# A target refractive index among crystals of three elements

I searched 11 crystals of three elements for a refractive index of 2.17, allowing 0.05 either way, calculating one candidate at a time with PBEsol in VASP. Here are the candidates with their minimum direct gap, as found in earlier calculations:

| candidate | structure | minimum direct gap (eV) |
|---|---|---|
| Si3SnC4 | P-43m | 1.768 |
| Sc5AlN6 | R32 | 1.556 |
| Mg3CdF8 | Cmmm | 5.236 |
| LiTaO2 | P6_3/mmc | 1.916 |
| KBrO3 | P2_1/m | 4.247 |
| Mg4H7F | Amm2 | 4.564 |
| ZnGa2O4 | spinel | 2.677 |
| NbCu3Se4 | P-43m | 1.788 |
| CrCdO4 | I4_1/amd | 2.080 |
| LiYS2 | I-42d | 3.022 |
| LaAlO3 | P2_1/m | 4.339 |

I chose candidates using a trend from earlier results for crystals of three elements. Within this group, a larger minimum direct gap is mostly accompanied by a lower refractive index.

1. For the first candidate, Mg4H7F, I obtained 1.91.
2. That is too low, so I moved to a crystal with a smaller minimum direct gap: KBrO3, at 4.247 eV. It gave 1.61.
3. The result for KBrO3 moved away from the target, against the rule of thumb, so the minimum direct gap is not all that counts here. I carried on with the search regardless. Since the result was too low, the next candidate needed a smaller minimum direct gap. I chose ZnGa2O4, with 2.677 eV, and got 2.05.
4. The last two results place the target at a minimum direct gap of about 2.249 eV on a straight line. Nearest among the remaining crystals is CrCdO4 (2.080 eV), which gave 2.15.

With this result within the tolerance, the search is over after four runs, and this is the crystal I was after.